This page follows a search among 9 crystals of three elements for a minimum direct gap of 1.03 eV, within 0.06 eV. Each candidate gets its own vdW-DF-cx calculation in VASP. The crystal structures used here are relaxed beforehand with r2SCAN. For each candidate we already know the mean atomic mass, as listed below.

<table>
<tr><th>candidate</th><th>structure</th><th>mean atomic mass (u)</th></tr>
<tr><td>BiFeO3</td><td>R3c</td><td>62.56</td></tr>
<tr><td>Al4GaAs5</td><td>Cm</td><td>55.23</td></tr>
<tr><td>TiGe3O8</td><td>Pmmm</td><td>32.81</td></tr>
<tr><td>Na3SbO4</td><td>P-43n</td><td>31.84</td></tr>
<tr><td>Cd2SeS</td><td>P3m1</td><td>83.96</td></tr>
<tr><td>Si5GeN8</td><td>Pm</td><td>23.22</td></tr>
<tr><td>Be4HgTe5</td><td>I-4</td><td>87.46</td></tr>
<tr><td>SrBi2O6</td><td>P-31m</td><td>66.84</td></tr>
<tr><td>GaAlN2</td><td>C2/m</td><td>31.18</td></tr>
</table>

For crystals of three elements, earlier results link a higher mean atomic mass to a smaller minimum direct gap in most cases, and we pick candidates accordingly.

We start with Na3SbO4, which gives 2.46 eV. Too high, so we pick SrBi2O6, with a higher mean atomic mass of 66.84 u, and get 1.65 eV. The result is too high. Next comes Cd2SeS, whose mean atomic mass is higher at 83.96 u, and it yields 0.64 eV. This search finds no match. Going by the results and the rule that guides the search, the wanted mean atomic mass lies between 66.84 u and 83.96 u. None of the candidates we have not yet tried fall in that window. The best result remains Cd2SeS's, at 0.64 eV.